My goal was a band gap of 4.332 eV for C (diamond), within 0.004 eV, by adjusting the shear strain between [001] and [110]. I did the calculations in VASP at the N12 level. Any run I do has to be at one of 0, +1.12, +2.25 and +3.38 %, as no other settings are possible.

Starting at 0 %, I got a value of 4.379 eV.

The value from my first run was too high, and that run had used the last setting available in that direction. That left one side only, so I tried +1.12 % and got 4.363 eV.

Following a straight line through the last two results, I expected the target near +3.3 %. So I tried +3.38 %, the nearest setting, and got 4.295 eV.

From a linear estimate based on the last two results, the target should lie near +2.2 %. I ran the closest available setting, +2.25 %, and got 4.335 eV.

Close enough to the target, so I stopped here.